We search 12 crystals of four elements for a formation energy of -1.8417 eV/atom within 0.0800 eV/atom, computing one candidate at a time with SevenNet-l3i5 in SevenNet.

For each candidate you already know the mean atomic mass, as listed here.

\begin{tabular}{lr}
\hline
candidate & mean atomic mass (u) \\
\hline
RbKMg2F6 (P4/mmm) & 28.7 \\
AlGa2InO6 (P-3m1) & 37.7 \\
ZrSiN2O (Cc) & 32.7 \\
SiGeP2O (Cc) & 35.7 \\
ZrTiSn2O6 (R3m) & 47.3 \\
HfCu2HgS4 (I-42m) & 79.3 \\
Pt4PbBi2Sb (Pmm2) & 190.9 \\
LaInCu2O4 (C2/m) & 55.6 \\
AlAgTeS (C2) & 73.6 \\
NaLi3Nb4O12 (R3) & 30.4 \\
MgZn2Cd3O6 (P3m1) & 49.0 \\
HfCoNiSi2 (Cccm) & 70.5 \\
\hline
\end{tabular}

Past results for crystals of four elements guide the search. In these crystals a higher mean atomic mass mostly means a higher formation energy. First you compute RbKMg2F6 and get -3.3102 eV/atom. To raise the value, you take HfCu2HgS4, with a higher mean atomic mass (79.3 u), and obtain -0.6065 eV/atom. Joining the last two results by a straight line, you expect the target at a mean atomic mass of about 56.2 u. You pick LaInCu2O4, at 55.6 u, and get -1.7036 eV/atom. A linear estimate from the last two results points to a mean atomic mass near 52.6 u. The closest remaining candidate is MgZn2Cd3O6 (49.0 u), which yields -1.3787 eV/atom. MgZn2Cd3O6 goes against the rule of thumb and takes the value further from the target. Clearly the mean atomic mass alone does not decide, and you carry on. To bring the value down, you take ZrSiN2O, with a lower mean atomic mass (32.7 u), and obtain -1.7963 eV/atom. That matches the target of -1.8417 eV/atom, and the search ends after five runs.